### Crystals of space group C2: search for a set effective hole mass

This search looked for a crystal among 14 crystals of space group C2 whose effective hole mass came to 1.143 mₑ within 0.100 mₑ, calculating each candidate in turn with GLLB-SC in GPAW. Before these calculations, all structures had been relaxed using PBEsol.

The following table gives the minimum direct gap of the candidates, as found in earlier calculations.

| candidate | minimum direct gap (eV) |
|---|---|
| Zn2Sn2AsP3 | 1.3 |
| HfSnSe2S2 | 2.2 |
| BiSbS3 | 2.1 |
| CdHgSnSe2S2 | 1.8 |
| Si3GeO8 | 8.3 |
| TiSi2O6 | 6.9 |
| Al6SbAs2P3 | 2.0 |
| ZnHgSnSe2S2 | 1.8 |
| BiSbSe3 | 1.3 |
| Si3CO8 | 9.9 |
| HfTiSe2S2 | 2.8 |
| MgHgSnSe2S2 | 2.5 |
| Zn2BeHgTe4 | 1.7 |
| Si3Ge5Sn2 | 1.2 |

For crystals of space group C2, earlier results showed that the effective hole mass was mostly larger where the minimum direct gap was larger. The search made use of this.

Al6SbAs2P3 was calculated first and gave 0.332 mₑ. This was too low, so a crystal with a larger minimum direct gap came next: HfTiSe2S2, with 2.8 eV. It gave 1.085 mₑ. This crystal was the one sought, and no further candidates were examined.